The aim is to find, among 10 films that contain arsenic, one with an electron affinity of 4.093 eV, to within 0.040 eV. The electron affinity is calculated with PBEsol in Quantum ESPRESSO, one candidate at a time.

Earlier calculations supply the band gap for the candidates, tabulated here.

<table>
<tr><th>candidate</th><th>crystal structure</th><th>film</th><th>band gap (eV)</th></tr>
<tr><td>Tl3AsSe3(11-20)</td><td>R3m</td><td>14.6 Å</td><td>0.84</td></tr>
<tr><td>Mg2AsI(11-20)</td><td>P3m1</td><td>8.2 Å</td><td>1.22</td></tr>
<tr><td>Ba2PbAs2(100)</td><td>Cmc2_1</td><td>8.9 Å</td><td>0.79</td></tr>
<tr><td>AlGa4Sb2As3(11-20)</td><td>R3m</td><td>8.3 Å</td><td>0.76</td></tr>
<tr><td>Ga4InAs2P3(010)</td><td>Cm</td><td>4.0 Å</td><td>1.65</td></tr>
<tr><td>AlIn4As5(11-20)</td><td>R3m</td><td>6.4 Å</td><td>0.38</td></tr>
<tr><td>ZnCdAsI(11-20)</td><td>R3m</td><td>6.6 Å</td><td>1.60</td></tr>
<tr><td>GaInAs2(100)</td><td>–</td><td>12 Å, As at the surface</td><td>0.89</td></tr>
<tr><td>Ga3InSbAs3(010)</td><td>Cm</td><td>10.4 Å</td><td>0.62</td></tr>
<tr><td>BAs(110)</td><td>zinc blende</td><td>13.5 Å</td><td>0.24</td></tr>
</table>

Earlier results for films that contain arsenic show that those with a larger band gap mostly have a smaller electron affinity, which guides the choice. Starting with ZnCdAsI(11-20), the calculated electron affinity is 3.747 eV. That is too low. The next candidate has a smaller band gap: Mg2AsI(11-20) (1.22 eV), which gives 3.707 eV. Against the rule of thumb, Mg2AsI(11-20) lands further from the target. The band gap alone does not decide the outcome, and the search goes on. As the value is below the target, GaInAs2(100) is chosen next for its smaller band gap of 0.89 eV. It yields 4.108 eV. The search ends with this crystal, which meets the target after three runs.